From 13 crystals of space group Cmcm, a crystal with a density of 5.9 g/cm³, within 0.2 g/cm³, was sought. Each candidate was calculated individually with LDA in CP2K 2026.2. The table below lists the mean atomic mass, known in advance for each candidate.

```
candidate  mean atomic mass (u)
TiCu2                      58.3
NaCl                       29.2
ScB2P3                     26.6
TiHS2                      28.2
InB2P3                     38.2
Si3Sn                      50.7
GaIn2                      99.8
GeH4                       15.3
AgSb                      114.8
CaSO4                      22.7
CaSn                       79.4
AlSb                       74.4
NaBF4                      18.3
```

The choice was guided by earlier results for crystals of space group Cmcm, in which a higher mean atomic mass mostly went with a higher density.

1. The search began with TiCu2, which gave 7.7 g/cm³.
2. As the last result was too high, the search moved to a lower mean atomic mass and took ScB2P3 (26.6 u), giving 3.3 g/cm³.
3. A straight line through the last two results placed the target at a mean atomic mass of about 45.3 u. Of the remaining candidates, Si3Sn came closest (50.7 u) and gave 3.7 g/cm³.

No further candidate was calculated. Taken together, the results and the search rule indicated mean atomic mass between 50.7 u and 58.3 u for the wanted crystal, yet no untried candidate had a value there. Of all the results, that of TiCu2 came closest, with 7.7 g/cm³.